The search varies the strain along [001] under uniaxial stress until the volume per atom of TiTaO4 (Cmmm) matches 11.201 Å³ within 0.007 Å³, using PBEsol in VASP 6.6.1. Only the settings -1.2, 0, +1.2 and +2.4 % are available for this search.

Starting at 0 %, the calculation gives 11.104 Å³. So far the result is too low, and stretching a crystal usually gives it more volume. The next run therefore uses +2.4 % and yields 11.199 Å³. The value falls within the tolerance of the target, which ends the search.